At which biaxial strain in the (010) plane does the strain normal to the plane of BaSrTi2O6 (Cm) equal -0.31 %, within 0.08 %? MACE-MPA-0 calculations in MACE 0.3.16 are used to answer this. Runs are available at -1.6, -0.8, +0.8 and +1.6 % and at no intermediate or further settings.

The first calculation is done at -1.6 % and gives 0.83 %. Because a crystal that is stretched in a plane usually gets thinner across it, a value that is too high indicates which side to search. The next setting was -0.8 %, and the result was 0.40 %.

A linear estimate based on the last two runs gives +0.52 %. This is rounded to the nearest available setting, +0.8 %, which gives -0.35 %. This meets the target within the tolerance. The search stops here, with three runs made in total.